### Crystals that contain lutetium screened for band gap

Among 10 crystals that contain lutetium, I searched for one with a band gap of 2.8 eV, within 0.1 eV. The calculations used PW91 in SIESTA, one candidate per run. Before these calculations, the structures were relaxed with PBEsol.

Below is the mean atomic mass of each candidate, known before the search.

```json
[
  {"candidate": "Lu4CoNiPt2Sb4 (R3m)", "mean atomic mass (u)": 141.23},
  {"candidate": "LuNbSi2O8 (I-4m2)", "mean atomic mass (u)": 37.67},
  {"candidate": "Lu2CdS4 (spinel)", "mean atomic mass (u)": 84.37},
  {"candidate": "Lu2CoPtSb2 (R3m)", "mean atomic mass (u)": 141.25},
  {"candidate": "NaLuAl4 (Pm)", "mean atomic mass (u)": 50.98},
  {"candidate": "Lu2ZnS4 (spinel)", "mean atomic mass (u)": 77.65},
  {"candidate": "LuTiN2 (P4/mmm)", "mean atomic mass (u)": 62.71},
  {"candidate": "Lu2TaNbSi4O16 (P-4m2)", "mean atomic mass (u)": 41.34},
  {"candidate": "Lu2Zr2O7 (Fd-3m)", "mean atomic mass (u)": 58.58},
  {"candidate": "Li2LuBiS4 (C2/m)", "mean atomic mass (u)": 65.76}
]
```

For crystals that contain lutetium, earlier results link the two properties in opposite directions. Those with a higher mean atomic mass mostly have a smaller band gap. I picked candidates on that basis.

1. LuTiN2 came first. Its band gap is 0.0 eV.
2. The value is too low. Next came LuNbSi2O8, with a lower mean atomic mass of 37.67 u. That gives 2.8 eV.

That matches the target of 2.8 eV. The search ends with this crystal, after two runs.